**Mean nearest-neighbour distance of CdCl2 (R-3m) as a function of shear strain between [1-100] and [0001]**

We want the shear strain between [1-100] and [0001] that brings the mean nearest-neighbour distance of CdCl2 (R-3m) to 2.6494 Å. A deviation of up to 0.0005 Å is accepted. The runs use MACE-MPA-0+D3(BJ), in MACE. Calculations can be run at 0, +1.5, +3 and +4.5 %, and at no other setting.

To begin, we take +4.5 %. This yields 2.6484 Å. Starting at an extreme setting gave a value that was too low. Only one direction is now open. The next run uses +3 % and returns 2.6509 Å. Settings +3 % and +4.5 % sit next to each other. Their results lie either side of 2.6494 Å. Neither falls within the tolerance. The best available is +4.5 %, at 2.6484 Å. Drawing a line between the two results gives about +3.9 %.